To find a crystal with a maximum atomic spin moment of 0.81 μB within 0.10 μB among 13 crystals that contain palladium, candidates are calculated one after another with rSCAN in VASP. Before these calculations, the geometries were relaxed with PBE.

Earlier calculations give the density of states near the Fermi level of each candidate, listed in the table below.

```
candidate     structure  DOS within 0.2 eV of the Fermi level (states/eV per atom)
Ni2Pd              Immm                                                       1.34
Co4PdPt            R-3m                                                       0.94
MnPd3        Cu3Au type                                                       0.80
Fe2CoPd           P-6m2                                                       1.13
Ni4PdPt            R-3m                                                       1.43
CoPd               R-3m                                                       1.10
FePd3        Cu3Au type                                                       0.62
CoNi2Pd           P-6m2                                                       1.08
FePd3            I4/mmm                                                       0.54
Mn2CoPd           P-6m2                                                       0.35
Co3Pd              R-3m                                                       0.93
FeCoPd2            Cmmm                                                       0.69
Zr3CoPd2Ge3        Amm2                                                       0.47
```

For crystals that contain palladium, earlier results link a higher density of states near the Fermi level with a smaller maximum atomic spin moment in most cases, which indicates where to look next.

1. For Co3Pd, the first candidate, the result is 2.00 μB.
2. The value is too high, which points to a higher density of states near the Fermi level. The next candidate, Ni2Pd at 1.34 states/eV per atom, gives 0.85 μB.

The search therefore ends here, with this crystal as the one sought.